**Which of the films that contain oxygen comes closest to a target ionisation energy**

Which of these 13 films that contain oxygen has an ionisation energy of 7.58 eV, give or take 0.20 eV? One candidate at a time, PBE calculations in CP2K 2026.2 answer that. For the structures themselves, a prior relaxation with PBEsol was used. For each candidate, the band gap is available from earlier calculations:

\begin{tabular}{lrrr}
\hline
candidate & crystal structure & film & band gap (eV) \\
\hline
Mg4ZnO5(110) & I4/m & 9.4 Å & 2.4 \\
HfSnO4(010) & Cmmm & 6.8 Å & 2.6 \\
CuScO2(10-10) & R-3m & 5.5 Å & 0.8 \\
Ge2N2O(010) & Cmc2\_1 & 8.7 Å & 1.9 \\
ZnO(001) & rock salt & 8.5 Å & 0.8 \\
ZrGeO4(001) & I4\_1/a & 10.5 Å & 3.9 \\
SrCaTi2O6(100) & I-42m & 5.4 Å & 3.3 \\
Sc2O3(0001) & R-3c & 9.4 Å & 4.2 \\
NbAlO4(001) & C2/m & 18.5 Å & 3.2 \\
Cd2SnO4(010) & Pbam & 5.0 Å & 0.9 \\
RbAuO2(100) & Cmcm & 7.1 Å & 0.8 \\
Y2TeO6(10-11) & R-3 & 19.5 Å & 2.8 \\
Ca4SbAsO(100) & I4mm & 9.1 Å & 0.4 \\
\hline
\end{tabular}

Going by earlier results for films that contain oxygen, those with a larger band gap mostly have a higher ionisation energy. This guides which one to try.

1. Starting with Ca4SbAsO(100), the result is 2.78 eV.
2. Too low. Moving to a larger band gap, the next candidate is Sc2O3(0001) at 4.2 eV, giving 8.16 eV.
3. The last two results, joined by a straight line, reach the target at a band gap of about 3.8 eV. So next is ZrGeO4(001), with 3.9 eV, giving 7.50 eV.

This crystal matches 7.58 eV within tolerance, which ends the search.